### Finding the pressure that gives GeSnTeS (P4/mmm) the wanted mean nearest-neighbour distance

Question: which pressure brings the mean nearest-neighbour distance of GeSnTeS (P4/mmm) to 2.81 Å, within 0.01 Å? We use PBEsol calculations in GPAW to find out. Only the settings 0, 2, 4 and 6 GPa can be used for the runs.

First we calculate at 0 GPa. This gives 2.89 Å. With 4 GPa we get 2.83 Å. We chose this setting because the last value was too high and pressure usually brings the atoms closer together. From the last two runs, a straight line points to about 5.3 GPa. We use 6 GPa, the nearest available setting. The result is 2.81 Å. This is close enough to 2.81 Å. We stop after three runs.